# Finding the share of S replaced by Se that gives TaMo2SnS8 (P-6m2) a target mean nearest-neighbour distance

This workflow looks for the share of S replaced by Se that brings the mean nearest-neighbour distance of TaMo2SnS8 (P-6m2) to 2.4800 Å, with a tolerance of 0.0040 Å. The calculations use LDA in the unnamed plane-wave code. The set of settings for which runs can be carried out is fixed to 0, 37.5, 50, 75 and 100 %.

At 75 %, the first calculation gives 2.5491 Å. That is higher than needed. To find out which way to go, a second run is made at 100 %, with the result 2.5825 Å. A straight line through the last two runs reaches the target at about 23 %. The nearest available setting is 37.5 %, which gives 2.4810 Å. That is close enough to the target of 2.4800 Å, and the search stops after three runs.